## Finding the strain along [1-100] under uniaxial stress that gives GaIn3Te2Se2 (P3m1) the wanted minimum direct gap

Goal: find the strain along [1-100] under uniaxial stress that brings the minimum direct gap of GaIn3Te2Se2 (P3m1) to 0.59 eV within 0.01 eV, using r2SCAN+D3(BJ) calculations in VASP. The settings open to me are -2, -1, 0, +1 and +2 %. Nothing in between can be run.

The first run, at 0 %, gives 0.66 eV. The result lies above the target. To see which way the value moves, I made a second run at -2 %. It comes out at 0.79 eV. From the last two runs, a linear estimate points to about +1.1 %, so I chose +1 % as the nearest available setting. It gives 0.59 eV. The result is within tolerance of the target, so no further runs are needed. Total: three runs.